Target: a band gap of 3.98 eV, within 0.03 eV, for Si2GeN4 (Pm). Setting varied: biaxial strain in the (001) plane. Method: PBE in SIESTA. All calculations use structures previously relaxed with PBEsol. Only the settings -1.5, 0, +1.5 and +3 % can be computed.

Starting at 0 %, the value is 3.82 eV. The value lies below the target. With one point the direction is unknown, so a second run follows at -1.5 %, giving 3.97 eV. This is within the tolerance, so the search ends.